The target is a density of 5.287 g/cm³ for Cr5P4I4 (P3m1), within 0.010 g/cm³. The corresponding biaxial strain in the (0001) plane is located by a sequence of PBEsol calculations in the unnamed plane-wave code. Within the present scheme, calculations are possible exclusively at 0, +1, +2 and +3 %.

The search begins at 0 %, where the value is 5.494 g/cm³. The current value is too high. It is known that stretching a crystal usually lowers its density. The search therefore moves to +1 %, which yields 5.428 g/cm³. The straight line through the two most recent results meets the target at roughly +3.1 %. At +3 %, the nearest setting that can be used, the calculation gives 5.291 g/cm³. With this result inside the tolerance, the search ends.